**Crystals of four elements: selection of a candidate by band gap**

Which of 12 crystals of four elements has a band gap of 4.908 eV, to within 0.100 eV? To answer this, candidates are calculated one after another with mBJ in VASP. Structural relaxation was carried out beforehand with a different method, r2SCAN.

As a basis for the selection, the table lists the previously known mean atomic mass of each candidate.

```json
[
  {"candidate": "Rb2AgBiCl6 (Fm-3m)", "mean atomic mass (u)": 70},
  {"candidate": "ZrTeH2O6 (R-3)", "mean atomic mass (u)": 32},
  {"candidate": "ZnGe2SnO7 (C2)", "mean atomic mass (u)": 40},
  {"candidate": "Cd4TeSe2S (Pm)", "mean atomic mass (u)": 96},
  {"candidate": "Li8GeSnO8 (Amm2)", "mean atomic mass (u)": 21},
  {"candidate": "Mg2GaAgSe4 (Pmn2_1)", "mean atomic mass (u)": 68},
  {"candidate": "KAlSiO4 (P6_3)", "mean atomic mass (u)": 23},
  {"candidate": "Hf2GeSnO8 (Cmmm)", "mean atomic mass (u)": 56},
  {"candidate": "CaAg2SiS4 (I222)", "mean atomic mass (u)": 52},
  {"candidate": "BeAl2SiN4 (I-42m)", "mean atomic mass (u)": 18},
  {"candidate": "La2Lu2Y2O9 (P3m1)", "mean atomic mass (u)": 63},
  {"candidate": "Zn6TeSe3S2 (P2)", "mean atomic mass (u)": 68}
]
```

Among crystals of four elements, a higher mean atomic mass has in earlier results mostly gone with a smaller band gap, and the selection is guided accordingly.

The first calculation, for ZrTeH2O6, gives 3.962 eV.

As the result falls short of the target, the next candidate should have a lower mean atomic mass. BeAl2SiN4, at 18 u, is chosen and yields 4.941 eV.

Accordingly, this is the crystal sought, and the search is concluded.